This study searches for the strain along [0001] under uniaxial stress that brings the band gap of Cs2GaAgCl6 (P-3m1) to 2.739 eV, to within 0.009 eV, using SCAN calculations in GPAW. The calculations start from structures that had previously been relaxed with PBE. Runs can be performed at 0, +0.8, +1.6 and +2.4 %, and at no settings in between.

Starting from +2.4 %, the first result is 2.796 eV.
The opening run sat at one end of the available settings, and the value it produced was too high. The remaining candidates all lie on one side, so +1.6 % comes next. Its result is 2.754 eV.
Since the change was in the right direction but too small, the next calculation goes further, to 0 %, and gives 2.665 eV.
Since the results at 0 % and +1.6 % bracket the target, +0.8 % is tried next and yields 2.710 eV.
Both neighbouring settings, +0.8 % and +1.6 %, miss the tolerance, although the target of 2.739 eV lies between their results. The search therefore reports +1.6 % as the closest, with 2.754 eV. Interpolating linearly between the two results gives an estimate of about +1.33 %.